This page records a search among 14 crystals that contain titanium for a mean nearest-neighbour distance of 2.184 Å, within 0.030 Å. Each candidate is calculated in turn with PET-MAD-S 1.6 in UPET. Known values of mean atomic mass for all candidates are given in the following table.

```
candidate    structure  mean atomic mass (u)
TiV2N3          I4/mmm                 31.96
TiW2SnS8          C2/m                 65.89
TiAgRu2         P4/mmm                 89.47
Ti2TaAl12Mo     P4/mmm                 43.53
Ti3Mo3C2N4       P-3m1                 42.63
TiInCN             R3m                 47.18
ZrHfTi2O8         C222                 41.12
TiVCN              R3m                 31.21
TiPd              Pmma                 77.14
TiRh         CsCl type                 75.39
Ti3V2CN4           R3m                 31.35
ZrTiTa4Si12         P2                 66.66
TiTaSi2             Pm                 71.25
Ti2P4Se          P-6m2                 42.66
```

The candidates were chosen with the help of a trend seen in earlier results for crystals that contain titanium: where the mean atomic mass is higher, the mean nearest-neighbour distance is mostly larger as well.

The search is started with TiVCN. Its mean nearest-neighbour distance is found to be 2.084 Å.

Too low a value is found, so the search moves to a higher mean atomic mass. For ZrHfTi2O8, with 41.12 u, 1.982 Å is obtained.

With ZrHfTi2O8, the result moved away from the target instead of toward it. The mean atomic mass is evidently not all that counts, and further candidates are tried. With the result below the target, TiInCN is calculated next, as its mean atomic mass of 47.18 u is higher. This yields 2.208 Å.

This crystal matches the target of 2.184 Å within the tolerance and is taken as the result of the search.